### The density of states near the Fermi level of AgAuPt2 (C2/m) as a function of thickness of a film with (010) faces

We look for the thickness of a film with (010) faces that brings the density of states near the Fermi level of AgAuPt2 (C2/m) to 1.33 states/eV per atom, to within 0.03 states/eV per atom, calculating with PBEsol in VASP. Only the settings 4.2, 5.6, 7 and 8.4 Å were available for the calculations.

The search begins at 5.6 Å, with a result of 0.86 states/eV per atom. The result falls short of the target, and one run gives no direction, so the next run is at 8.4 Å. It gives 0.80 states/eV per atom. Since the result moved away from the target, we try the other side at 4.2 Å. The result is 1.32 states/eV per atom. With this result inside the tolerance, we can stop the search.

All of the runs described above are gathered in the table that follows, in the order they were made.

<table>
<tr><th>thickness (Å)</th><th>DOS within 0.2 eV of the Fermi level (states/eV per atom)</th></tr>
<tr><td>5.6</td><td>0.86</td></tr>
<tr><td>8.4</td><td>0.80</td></tr>
<tr><td>4.2</td><td>1.32</td></tr>
</table>